Finding the biaxial strain in the (0001) plane that gives WS2 (R3m) the wanted band gap

The goal is a band gap of 0.92 eV for WS2 (R3m), within 0.01 eV. We change the biaxial strain in the (0001) plane and calculate the band gap with PBE+D3(BJ), using VASP 6.6.1. Pick the setting from this list: -4.5, -3, -1.5 and 0 %. Other values cannot be run.

The first run is at -3 %. It gives 0.99 eV.

This is too high. One run does not show which way to go. So we make a second run at -4.5 %. It gives 1.06 eV.

From the last two runs, a straight line points to about -1.5 %. We use -1.5 %, the nearest available setting. The result is 0.95 eV.

A linear estimate from the last two runs gives about -0.7 %. The nearest setting available is 0 %. There we get 0.92 eV.

We are close enough to 0.92 eV now, so we stop. In total we made four runs.